Calculations at the PBEsol level with VASP 6.6.1 were used to find the strain along [010] under uniaxial stress for which the uniaxial stress of Mg2PN3 (Cmc2_1) equals -4.7 GPa to within 0.5 GPa. No runs are possible at settings other than -2.4, -1.2, +1.2 and +2.4 %.

The first calculation, performed at +1.2 %, yielded 2.4 GPa. The value obtained so far was too high. Since more stretching needs more tensile stress, the search moved to -1.2 %, which gave -2.4 GPa.

A straight line through the last two runs reaches the target at about -2.4 %. The nearest available setting, -2.4 %, gave -4.8 GPa. Agreement within the tolerance was thereby reached after three runs, and the search was ended.